**Finding the strain along [1-100] under uniaxial stress that gives NaAlO2 (R-3m) a chosen band gap**

I want to find the strain along [1-100] under uniaxial stress at which NaAlO2 (R-3m) has a band gap of 4.772 eV, within 0.002 eV. For this I use PBE in the unnamed plane-wave code. Runs are possible at -1, -0.5, 0, +0.5 and +1 %, and at no other settings.

My first calculation is at 0 %. It gives 4.746 eV.

Too low, then. I do not yet know which way to move, so I try +0.5 %, which gives 4.708 eV.

A linear estimate based on the last two runs points to about -0.34 %. At -0.5 %, the nearest available setting, the result is 4.773 eV.

That meets the target 4.772 eV within the tolerance, and I stop.

Here I summarise all of the runs above, keeping the order in which I made them.

```
strain (%)  band gap (eV)
0                   4.746
0.5                 4.708
-0.5                4.773
```